### Finding the biaxial strain in the (001) plane at which Te (Pm-3m) reaches a target strain normal to the plane

The aim was to find the biaxial strain in the (001) plane that brings the strain normal to the plane of Te (Pm-3m) to 0.54 %, within a tolerance of 0.10 %, on the basis of PBE calculations carried out in Quantum ESPRESSO. Runs can be carried out only at -2, -1, +1 and +2 %, with no intermediate settings.

At +2 %, the initial run returns -0.99 %. With the current value too low, the choice of the next setting follows from the fact that a crystal that is stretched in a plane usually gets thinner across it. Accordingly, -1 % is calculated next and yields 0.48 %. This agrees with the target of 0.54 % within the tolerance, and the search therefore ends here.